Among 15 crystals of space group Pm-3m, one with a bulk modulus of 109.3 GPa within 10.0 GPa is sought. The calculations use r2SCAN in VASP 6.6.1, one candidate at a time. From earlier calculations, mean nearest-neighbour distance is already known for each candidate:

```
candidate  mean nearest-neighbour distance (Å)
Y3TlC                                     2.66
K3SeF                                     2.76
Sc3AlO                                    2.37
Sc3AlN                                    2.39
Sn                                        3.06
Sc3InN4                                   2.28
K3TeF                                     2.85
Hf3TiN4                                   2.23
K3SF                                      2.72
HfV3C4                                    2.15
Sn4TeS3                                   2.99
Hf4C3N                                    2.30
Sr3BiN                                    2.83
TaMo3C4                                   2.19
Na3AgO                                    2.48
```

Guiding the choice is a rule from earlier results for crystals of space group Pm-3m: as mean nearest-neighbour distance rises, bulk modulus mostly falls.

The first candidate is TaMo3C4, with a bulk modulus of 346.4 GPa.

Since the result is above the target, Sr3BiN is chosen next for its larger mean nearest-neighbour distance of 2.83 Å. Its result is 47.7 GPa.

From the last two results, a straight line points to a mean nearest-neighbour distance of about 2.70 Å. Closest to that is K3SF, with 2.72 Å, which gives 28.1 GPa.

Against the rule of thumb, K3SF lands further from the target, which shows that mean nearest-neighbour distance alone does not decide. The search continues. Since the result is too low, Na3AgO is chosen next for its smaller mean nearest-neighbour distance of 2.48 Å, and it gives 38.7 GPa.

Too low. Next is Hf4C3N, whose mean nearest-neighbour distance of 2.30 Å is smaller, with a result of 264.8 GPa.

Next, Sc3AlN is chosen, since its mean nearest-neighbour distance of 2.39 Å lies nearest to the 2.42 Å given by a straight line through the last two results. It gives 115.9 GPa.

Here the result is within the tolerance around the target 109.3 GPa, so this is the crystal sought.